Volume per atom of Ga2SeS (R3m) as a function of biaxial strain in the (0001) plane

For Ga2SeS (R3m), we look for the biaxial strain in the (0001) plane that brings the volume per atom to 23.4 Å³, to within 0.1 Å³, using r2SCAN+D4 calculations in VASP. For this, the options are -1, 0, +1 and +2 %, with nothing outside that list.

The first run, at 0 %, gives 23.1 Å³. The value so far is too low. Since stretching a crystal usually gives it more volume, the next run uses +1 %, which gives 23.4 Å³. That is within tolerance of the target, so the search stops here after two runs.